We want the pressure at which La2Al6AuPt (Cm) has a lattice parameter a of 11.4998 Å, to within 0.0060 Å. The runs below use PBEsol in GPAW. For this question, the choice is limited to 0, 1, 2 and 4 GPa, since those are the only settings at which runs are possible.

A first calculation at 0 GPa returns 11.6145 Å. At this point the result is too high. It is known that pressure usually shortens the lattice parameters. Following that, the next run uses 1 GPa, and the value there is 11.5843 Å. A linear estimate from the last two runs puts the target near 3.8 GPa. We run at 4 GPa, the closest available setting, and get 11.4959 Å. That result is close enough to the target, and the search ends.